The task: among 8 films with (10-10) faces that contain nitrogen, find one whose ionisation energy is 3.6 eV, within 0.1 eV. We run HSE06@PBE in GPAW for one crystal at a time. Before these calculations, the structures had been relaxed with PBEsol. The table below lists the band gap for every candidate, taken from earlier calculations.

| candidate | crystal structure | film | band gap (eV) |
|---|---|---|---|
| Ca2HN(10-10) | P-3m1 | 15.0 Å | 1.4 |
| AlN(10-10) | wurtzite | 10.8 Å | 3.9 |
| Ga5InN6(10-10) | P31m | 4.9 Å | 2.3 |
| Al3GaIn2N6(10-10) | – | 9 Å, In at the surface | 2.1 |
| GaN(10-10) | wurtzite | 13.8 Å | 2.9 |
| Li3N(10-10) | P6/mmm | 15.6 Å | 1.9 |
| InN(10-10) | – | 12 Å, In at the surface | 0.7 |
| GaIn3N4(10-10) | – | 12 Å, Ga at the surface | 0.9 |

Among films with (10-10) faces that contain nitrogen, a larger band gap mostly goes with a higher ionisation energy, according to earlier results. That helps us pick the next candidate.

1. First candidate: AlN(10-10). Its ionisation energy is 6.6 eV.
2. The result is too high. We move to a smaller band gap and take Li3N(10-10) (1.9 eV). It gives 3.6 eV.

This is the crystal we were looking for.